Which of 12 crystals that contain iron has a net spin moment per atom of 0.51 μB, within 0.07 μB, was determined by calculating the net spin moment per atom of the candidates one by one with r2SCAN in the unnamed plane-wave code. Earlier calculations provide the density of states near the Fermi level for every candidate. These values are given below.

```
candidate                  DOS within 0.2 eV of the Fermi level (states/eV per atom)
SrYFe2O5 (P4/mmm)                                                               0.22
BiFeO3 (cubic perovskite)                                                       0.40
Fe5Co4Pd (P4/mmm)                                                               0.42
FeCoPd2 (F-43m)                                                                 0.94
FeCo2Pb (Heusler)                                                               0.17
FeGe2 (I4/mcm)                                                                  0.39
Fe6Ge2C (P-62m)                                                                 0.42
Fe7Co (Cmmm)                                                                    0.63
FePbO2 (Cmcm)                                                                   0.30
Cr3Fe3Sn2 (P-6m2)                                                               0.45
KTi2FeO6 (P4/mmm)                                                               0.10
Fe2CoPd2 (I4mm)                                                                 0.58
```

Among crystals that contain iron, a higher density of states near the Fermi level has been found in earlier results to go mostly with a larger net spin moment per atom, and the selection was guided accordingly.

For FePbO2, the first candidate, the net spin moment per atom was calculated as 0.69 μB.

The value being above the target, the next candidate was SrYFe2O5, which has a lower density of states near the Fermi level (0.22 states/eV per atom). It gave 0.95 μB.

The result for SrYFe2O5 moved away from the target, contrary to the rule of thumb, which indicates that the density of states near the Fermi level is not the only factor. The search was nevertheless continued. As the value was too high, KTi2FeO6 was taken next because of its lower density of states near the Fermi level of 0.10 states/eV per atom. A value of 0.50 μB was obtained.

Agreement within the tolerance was thereby obtained, and the search among the crystals was ended after three runs.